# Finding the share of Ge replaced by Si that gives PdGe (Pnma) its target density

This memo tracks a search: for PdGe (Pnma), what share of Ge replaced by Si brings the density to 8.55 g/cm³ within 0.09 g/cm³? Each run uses PET-OMAD-S in UPET. For this study, runs are limited to 0, 25, 50, 75 and 100 %, with nothing in between.

We start at 25 % and get 9.00 g/cm³. That is too high, and one run does not show which way to move, so the second run goes at 0 %. It gives 9.40 g/cm³. A straight line through the last two runs reaches the target at about 53 %. The nearest available setting is 50 %, which gives 8.58 g/cm³. Close enough to the target of 8.55 g/cm³, so we are done after three runs.